**Biaxial strain in the (001) plane as a means of setting the density of Na9Ga4 (Cmcm)**

Using the unnamed code and PBEsol, a series of runs was performed on Na9Ga4 (Cmcm) to locate the biaxial strain in the (001) plane at which its density equals 2.52 g/cm³ within 0.01 g/cm³. Only the following settings can be computed: -4.5, -3, -1.5 and 0 %.

The value obtained at 0 %, the starting point, is 2.40 g/cm³.

The result up to this point is too low. Given that stretching a crystal usually lowers its density, the setting -1.5 % is taken next, and it gives 2.47 g/cm³.

The last two runs, joined by a straight line, point to approximately -2.6 %. At -3 %, the closest available setting, the value is 2.53 g/cm³.

The result is within the tolerance, so no further runs are needed. The search required three runs in total.